The minimum direct gap of Al5AsP4 (I-4) is to be brought to 0.842 eV, within 0.010 eV, by adjusting the thickness of a film with (100) faces. Each run is a PBEsol calculation in VASP. Only the settings 4.4, 8.7, 13.1 and 17.4 Å may be used for the runs.

A first run at 4.4 Å gives 0.431 eV. The search began at the end of the range. That first value was too low. So the remaining settings all lie on one side. Next comes 13.1 Å, which gives 0.873 eV. The target falls between the results at 4.4 Å and 13.1 Å. The setting 8.7 Å lies between them, and there the result is 0.839 eV. The result meets the target within the tolerance, and the search stops here, after three runs.